Among 11 point defects in crystals that contain selenium, I look for one with a change in volume per atom of -0.84 %, within 0.07 %, calculating one candidate at a time with PET-OMat-S+D3(BJ) in UPET. We already have the distance to the site's neighbours for every candidate from earlier calculations. They are:

| candidate | crystal structure | defect | mean distance to neighbours (Å) |
|---|---|---|---|
| Mg2Zn2HgSe5 | I-4m2 | As-doped, cell of 50 atoms | 2.4942 |
| Sn2SeS3 | P3m1 | 16.7% Bi | 2.9544 |
| ScSbTeSe2 | R3m | As-doped, cell of 35 atoms | 2.6052 |
| Ga3InSe2S2 | P3m1 | P-doped, cell of 32 atoms | 2.3264 |
| MoTeSe | R3m | P-doped, cell of 48 atoms | 2.4523 |
| WMoTe2Se2 | P-6m2 | 12.5% Bi, +1.2% biaxial strain in the (0001) plane | 2.8593 |
| ZnHg4Se5 | R3m | 8.33% Ga | 2.4617 |
| Bi2Se3 | R-3m | Cl-doped, cell of 35 atoms | 3.1430 |
| Sb2TeSeS | R3m | Sn-doped, cell of 35 atoms | 2.7704 |
| Cd2HgSeS2 | P3m1 | Cl-doped, cell of 24 atoms | 2.7836 |
| ZnPbSeS | P3m1 | Bi-doped, cell of 32 atoms | 2.7922 |

For point defects in crystals that contain selenium, earlier results show the distance to the site's neighbours and the change in volume per atom mostly rising together. I use this to pick the next candidate.

For As-doped Mg2Zn2HgSe5, the first candidate, the change in volume per atom comes out at 0.17 %. That is too high, so I take a crystal with a smaller distance to the site's neighbours next: P-doped Ga3InSe2S2, whose distance to the site's neighbours is 2.3264 Å. It gives -0.88 %. That is within the tolerance, so this is the crystal the search was for.